Which pressure gives YZrHf2 (P-6m2) a lattice parameter a of 3.2782 Å, within 0.0010 Å, is the question here, and calculations with PET-MAD-S 1.6 in UPET 0.3.1 settle it. Runs are available at 0, 0.5, 1 and 1.5 GPa and at no other settings.

We begin at 1 GPa and obtain 3.2635 Å.

The value so far is too low. Since pressure usually shortens the lattice parameters, the search moves to 0 GPa, which gives 3.2782 Å.

With 3.2782 Å at 0 GPa, the search reaches its target of 3.2782 Å after two runs.